Finding the biaxial strain in the (001) plane that gives Y2Re4SiGeC2 (Amm2) the in-plane stress we want

Here we're looking for the biaxial strain in the (001) plane that gives Y2Re4SiGeC2 (Amm2) an in-plane stress of −2.718 GPa, within 0.500 GPa. The calculations are done with PBEsol in VASP. Keep in mind that the choices are -1.6, -0.8, +0.8 and +1.6 %. We can't do a run at any other setting.

First try: +0.8 %, which gives 2.610 GPa. So far the result is too high. The physics helps here: more stretching needs more tensile stress. Following that, we pick −1.6 %, which comes out at −5.541 GPa. A straight line through the last two runs hits the target at about −0.77 %. The nearest setting we can use is −0.8 %, which gives −2.714 GPa. So we're within the tolerance, and that ends the search.